Which of 9 sulfur-doped crystals reaches a maximum gap near the Fermi level of 1.2 eV, within 0.1 eV? We answer by computing candidates in turn with PBE in CP2K 2026.2. The table gives the distance to the site's neighbours of the candidates, taken from earlier calculations.

```
candidate,crystal structure,defect,mean distance to neighbours (Å)
Si5GeN8,Pm,"S-doped, cell of 28 atoms",2.218
CsCaYTe3,Cmcm,"S-doped, cell of 36 atoms",2.816
ScInN2,P2/m,"S-doped, cell of 24 atoms",2.500
H3ClO,–,"S-doped, sheet, cell of 20 atoms",1.424
Al3SbAs2,I-4m2,"S-doped, cell of 30 atoms",2.471
Ge2SnTe2Se,P3m1,"S-doped, cell of 24 atoms",2.539
AlIn2AsP2,I-4m2,"S-doped, cell of 30 atoms",2.648
Ge3N4,I-43d,"S-doped, cell of 28 atoms",2.275
Al2SbAs,P-4m2,"S-doped, cell of 32 atoms",2.522
```

Earlier results for sulfur-doped crystals show that a larger distance to the site's neighbours mostly goes with a smaller maximum gap near the Fermi level. This trend guides the choice of candidates.

Our first candidate, S-doped Al2SbAs, yields 0.6 eV. The result is too low. We therefore pick a crystal with a smaller distance to the site's neighbours: S-doped Al3SbAs2, at 2.471 Å. It gives 1.2 eV. This crystal is therefore the one sought, and the search ends.